Data on KLaTi2O6 (Amm2): biaxial strain in the (001) plane and the resulting mean nearest-neighbour distance

At which biaxial strain in the (001) plane does the mean nearest-neighbour distance of KLaTi2O6 (Amm2) come to 2.0641 Å, within 0.0020 Å? Calculations with MACE-MPA-0 in MACE are used to answer this. Calculations are available only at the following settings: -1.5, -0.75, 0, +0.75 and +1.5 %.

At 0 %, the first run yields 2.0751 Å. This is too high, and one run does not show which way to move, so a second run is made at -0.75 %. It gives 2.0811 Å.

On a straight line through the two latest runs, the target falls at about +1.37 %. At +1.5 %, the nearest setting, the value is 2.0541 Å. A linear estimate from the last two runs puts the target at about +0.67 %. The closest setting available is +0.75 %, and it gives 2.0637 Å. This value is acceptable, being within the tolerance, and the search concludes with four runs in all.